Among 12 crystals of the Cu3Au type, the aim was to find one with a maximum zone-centre phonon frequency without LO shift of 230 cm⁻¹ within 5 cm⁻¹. The maximum zone-centre phonon frequency without LO shift was calculated for one candidate at a time with PBE in VASP 6.6.1.

Previously calculated values of the volume per atom for the candidates are summarised below.

| candidate | volume per atom (Å³) |
|---|---|
| InPt3 | 16.590 |
| CuAu3 | 16.548 |
| Hf3Ag | 20.813 |
| FeNi3 | 11.115 |
| GaNi3 | 11.517 |
| NiAg3 | 16.041 |
| TaMo3 | 16.732 |
| Co3Pd | 12.108 |
| FePt3 | 14.918 |
| FePd3 | 14.696 |
| Ta3Ag | 17.990 |
| TiPd3 | 15.095 |

Earlier results for crystals of the Cu3Au type showed that those with a larger volume per atom mostly had a lower maximum zone-centre phonon frequency without LO shift. This guided the choice of candidates.

The search began with CuAu3, which gave 151 cm⁻¹.

Since the value fell short of the target, the next candidate had a smaller volume per atom. This was FeNi3 (11.115 Å³), which gave 269 cm⁻¹.

Fitting a straight line to the last two points gave a volume per atom of roughly 12.911 Å³ for the target. The candidate nearest to this, Co3Pd (12.108 Å³), gave 229 cm⁻¹.

This crystal met the requirement, and the search ended after three runs.